Using RPBE in GPAW, we work through 13 crystals that contain silicon, one at a time, in search of a band gap of 0.23 eV within 0.05 eV.

Each candidate comes with a known mean atomic mass, collected in the table below.

```
candidate  structure  mean atomic mass (u)
SiGe        wurtzite                  50.4
MgSiN2          P3m1                  20.1
SiGe3           P3m1                  61.5
Si2GeSn          R3m                  61.9
Si3Ge           P3m1                  39.2
Si3Sn          P-4m2                  50.7
SiSn3           P3m1                  96.1
TaSiC2          P3m1                  58.3
Ru4Si3C           R3                  62.6
SiSn           P-3m1                  73.4
SiPb3           P3m1                 162.4
TiSiC2          P3m1                  25.0
SiO2          C222_1                  20.0
```

Earlier results establish a rule that holds for crystals that contain silicon: as the mean atomic mass rises, the band gap mostly falls. This rule steers the search. For the first candidate, SiGe, the calculation yields 0.38 eV. Since the result is too high, the next candidate has a higher mean atomic mass. We choose Si3Sn (50.7 u) and obtain 0.34 eV. To bring the result down, we take a crystal with a higher mean atomic mass, namely TaSiC2 at 58.3 u. Its result is 0.00 eV. None of the untried candidates has a mean atomic mass between 50.7 u and 58.3 u, the range in which the results so far and the search rule place the wanted crystal. The search therefore ends after three runs without finding it. The closest value belongs to Si3Sn, at 0.34 eV.